For 15 crystals that contain indium, the question is which one has a band gap of 0.516 eV, give or take 0.060 eV. The band gap of each candidate is calculated in turn with BLYP in VASP. All structures were first relaxed with PBEsol, and these relaxed structures were used here. The following table lists the known mean atomic mass of each candidate.

```
candidate,structure,mean atomic mass (u)
InAgAu,R3m,139.9
AlInSbAs,Pmm2,84.6
GaIn3Sb4,Pm,112.7
AlInBiAs,Pmm2,106.4
AlIn3O6,R3,46.7
Al2In2BiSbAs2,Pmm2,95.5
InCu3O2,R-3m,56.2
Sc5In2N7,C2/m,39.5
In2O3,R-3c,55.5
NaLiIn2Se4,C222_1,71.9
InAgSe2,I-42d,95.2
AlIn3N4,Pm,53.4
In5AsP4,R3m,77.3
AlInCdO4,R3m,45.5
YSc5InN7,Cm,37.6
```

The choice of candidates follows a pattern seen in earlier results for crystals that contain indium: a higher mean atomic mass mostly comes with a smaller band gap. The first candidate is AlInBiAs, and its band gap comes out as 0.000 eV. The result falls short of the target. Moving to a lower mean atomic mass, the next candidate is AlInSbAs (84.6 u), which gives 0.243 eV. The last two results, joined by a straight line, point to a mean atomic mass near 60.1 u. Next is InCu3O2, whose mean atomic mass of 56.2 u is the closest remaining. The result is 0.000 eV. This does not fit the rule of thumb: the result for InCu3O2 is further from the target, showing that mean atomic mass alone does not settle it. The search continues. With the result too low, YSc5InN7 follows, having a lower mean atomic mass of 37.6 u. It gives 0.534 eV. This is the crystal that was looked for, so the search ends here.